This entry records a search for the pressure at which YOs2ReSi2 (Cmmm) attains a lattice parameter b of 9.2303 Å to within 0.0040 Å, using optB86b-vdW in VASP 6.6.1. Calculations for this entry are available only at 0, 1.5, 3, 4.5 and 6 GPa.

The first run, at 3 GPa, gives 9.1885 Å.
Given that pressure usually shortens the lattice parameters, a result that is too low calls for a move toward 1.5 GPa. The run there gives 9.2094 Å.
A linear estimate from the last two results puts the target near 0.0 GPa, so the next run is at 0 GPa, the closest setting available, and gives 9.2309 Å.
The search ends here, since 9.2309 Å at 0 GPa is within the tolerance. It took three runs.